**Screening crystals of three elements for a target density**

We look for a crystal with a density of 7.418 g/cm³, within 0.400 g/cm³, among 12 crystals of three elements. Each candidate is calculated separately with MACE-MPA-0, using MACE. For all candidates, the mean atomic mass is known in advance, as shown below.

\begin{tabular}{lrr}
\hline
candidate & structure & mean atomic mass (u) \\
\hline
Ir8Si7Ge & Cm & 113 \\
Ca3Zn4As4 & Immm & 62 \\
TiInO3 & R3c & 42 \\
YAl4N5 & C2/m & 27 \\
HgPd2Pt & C2/m & 152 \\
Ca2VN3 & C2/c & 29 \\
TiRuO4 & Pmn2\_1 & 35 \\
CaZn3Te4 & Amm2 & 93 \\
Cd4SO3 & Pm-3m & 66 \\
Ni2Pd4Si3 & Amm2 & 70 \\
GeC2O6 & C222 & 21 \\
TiWSi4 & P4/nmm & 57 \\
\hline
\end{tabular}

Earlier results for crystals of three elements show that those with a higher mean atomic mass mostly have a higher density. This trend guides the choice of the next candidate.

1. We begin with TiRuO4, for which the calculation gives 5.413 g/cm³.
2. The value is below the target. The next candidate therefore has a higher mean atomic mass: TiWSi4, at 57 u, gives 6.985 g/cm³.
3. A straight line through the last two results puts the target at a mean atomic mass of about 63 u. Of the crystals left, Ca3Zn4As4 comes nearest (62 u), and it gives 4.853 g/cm³.
4. The calculation for Ca3Zn4As4 did not follow the rule of thumb, as its result lies further from the target. The mean atomic mass is thus only a rough guide, and the search proceeds. Since the last result is too low, Ni2Pd4Si3 is chosen next for its higher mean atomic mass of 70 u. The calculation gives 8.690 g/cm³.
5. Joining the last two results with a straight line points to a mean atomic mass of about 67 u. Among those still untried, Cd4SO3 (66 u) is nearest, and its result is 7.174 g/cm³.

This is the crystal the search was looking for, so no further candidates need to be checked.